### Identifying a crystal of specified ionisation energy among films that contain cadmium

Which of 12 films that contain cadmium has an ionisation energy of 6.023 eV, to within 0.050 eV? To answer this, candidates are calculated one after another with revPBE in GPAW. The calculations were performed on structures that had been relaxed with PBEsol beforehand. The band gap of each candidate is known from earlier calculations and is listed below.

| candidate | crystal structure | film | band gap (eV) |
|---|---|---|---|
| CdPbSeS(11-20) | R3m | 8.1 Å | 1.3 |
| MgZn2CdS4(11-20) | P3m1 | 5.9 Å | 2.7 |
| Mg2Cd3O5(001) | – | 12 Å, Mg at the surface | 0.6 |
| CdGeAs2(110) | – | 8 Å, As at the surface | 0.6 |
| Cd2As3I(001) | C2/c | 7.8 Å | 0.4 |
| Na2CdSnSe4(010) | C2/m | 9.9 Å | 0.5 |
| CdZnS2(11-20) | P3m1 | 9.8 Å | 2.1 |
| MgZnCdTe3(10-10) | P6_3mc | 3.9 Å | 2.3 |
| Cd2Ge2BiAs3(110) | – | 8 Å, Bi at the surface | 0.4 |
| ZnCdTeSe(11-20) | P3m1 | 6.4 Å | 2.0 |
| MgCd2AsP(11-20) | P3m1 | 4.2 Å | 1.0 |
| CdSiP2(11-20) | R3m | 7.8 Å | 0.5 |

The choice of candidates is guided by earlier results for films that contain cadmium, in which a larger band gap mostly accompanies a higher ionisation energy. Starting with Cd2As3I(001), one obtains an ionisation energy of 4.617 eV. This is too low, so a crystal with a larger band gap is taken next. The choice is MgZnCdTe3(10-10), with a band gap of 2.3 eV, and it gives 5.223 eV. The value is below the target. A larger band gap is therefore sought, and MgZn2CdS4(11-20) (2.7 eV) is calculated next, giving 6.040 eV. It is thus the crystal that was sought, and the search ends here.